Finding the biaxial strain in the (0001) plane that gives HfTaSiC (R3m) the wanted Fermi velocity

In this exercise, the biaxial strain in the (0001) plane is varied until the Fermi velocity of HfTaSiC (R3m) lies within 0.1 ×10⁵ m/s of 3.8 ×10⁵ m/s. The Fermi velocity is calculated with PBE in CP2K 2026.2. You may choose from -1.2, 0, +1.2 and +2.4 %, and no other settings are possible.

We start at −1.2 % and obtain 4.9 ×10⁵ m/s. Since the starting setting was an extreme one and its result came out too high, the search can only move in one direction. Trying +1.2 % gives 3.8 ×10⁵ m/s. With this, the result is within the tolerance and we stop after two runs.